## Search for the strain along [100] under uniaxial stress that gives NaTi2AsC (P4mm) a target mean nearest-neighbour distance

The question is at which strain along [100] under uniaxial stress the mean nearest-neighbour distance of NaTi2AsC (P4mm) reaches 2.275 Å, within 0.001 Å. Calculations with MACE-MPA-0 in MACE 0.3.16 answer it. No runs can be made at settings other than -3.6, -2.4, -1.2 and 0 %.

A first run at 0 % gives 2.284 Å. The last result was too high. It follows from physics that stretching a crystal usually moves its atoms apart. The search accordingly proceeds to -1.2 %. The run gives 2.279 Å. A linear estimate from the last two runs gives about -2.2 %. The closest setting available is -2.4 %. The run there gives 2.275 Å. This lies within the tolerance. The search ends after three runs.